This search asks which pressure gives TiC (rock salt) a volume per atom of 9.81 Å³, within 0.02 Å³. The calculations are done with PBE in the unnamed code. Runs can be done at -2, -1, 0, 0.3, 0.7, 3, 7.5 and 10 GPa, but not at any setting in between or beyond.

The search begins at 3 GPa, with a result of 10.05 Å³. So far the value is too high. Since pressure lowers the volume per atom, the next setting to try is 10 GPa, which gives 9.80 Å³.

That meets the target of 9.81 Å³. The search is complete after two runs. Between the runs, an interpolated estimate for exactly 9.81 Å³ is about 9.720 GPa.